Searching among crystals that contain germanium for a given elastic constant C11

With PET-OMAD-S in UPET, the elastic constant C11 of 14 crystals that contain germanium is calculated in turn to find one within 10.0 GPa of 150.2 GPa. For each candidate, the mean nearest-neighbour distance is known from earlier calculations:

```
candidate            mean nearest-neighbour distance (Å)
SiGe4Sn (I-4m2)                                     2.47
AuGe2SbTe5 (P3m1)                                   2.91
Si5Ge7 (P3)                                         2.38
Ti2Pt2SiGe (P-4m2)                                  2.54
TaSi2Ge2C (P3m1)                                    2.18
Ge7Sn (P-43m)                                       2.49
SiGe (zinc blende)                                  2.40
Cs2GeSnCl6 (P4/mmm)                                 2.86
WGeC2 (P3m1)                                        2.00
HgGeAsN (P3m1)                                      2.10
Ge5Sn2Pb3 (R3m)                                     2.68
Si3GeSn2 (P3m1)                                     2.48
W3MoSi5Ge3 (P4mm)                                   2.61
Zn2GeSnO6 (R3)                                      1.94
```

The choice is guided by earlier results for crystals that contain germanium: where the mean nearest-neighbour distance is larger, values of elastic constant C11 are mostly lower.

1. First comes SiGe4Sn, which gives 109.5 GPa.
2. Too low. Moving to a smaller mean nearest-neighbour distance, the next candidate is Si5Ge7 (2.38 Å), which yields 136.1 GPa.
3. The value is too low, so TaSi2Ge2C is tried next for its smaller mean nearest-neighbour distance of 2.18 Å. It gives 153.6 GPa.

That meets the target of 150.2 GPa, and the search stops after three runs.